We look for the crystal among 10 sheets that contain tin whose work function is 5.389 eV, within 0.030 eV, and calculate the work function of one candidate at a time with r2SCAN in VASP. For each candidate, earlier calculations already provide the mean nearest-neighbour distance. The following table summarises these values.

| candidate | mean nearest-neighbour distance (Å) |
|---|---|
| GeSn2Te6 | 2.884 |
| HfSnTe4 | 2.901 |
| TiSnSe2S2 | 2.539 |
| ZrSnTe4 | 2.923 |
| ZrHf2SnSe8 | 2.682 |
| TiSnTe4 | 2.814 |
| ZrHfSn2Se8 | 2.672 |
| HfSn3Te4S4 | 2.695 |
| ZrSnTe2S2 | 2.694 |
| TiSnSe4 | 2.605 |

The search draws on a trend among sheets that contain tin: in earlier results, those with a larger mean nearest-neighbour distance mostly show a smaller work function. The search starts with ZrSnTe2S2, whose work function comes out at 5.541 eV. To bring the result down, the next candidate is HfSn3Te4S4, whose mean nearest-neighbour distance of 2.695 Å is larger. It gives 5.466 eV. Too high, so we pick a crystal with a larger mean nearest-neighbour distance. The choice is TiSnTe4, at 2.814 Å, which gives 5.371 eV. The search therefore ends with this crystal, after three runs.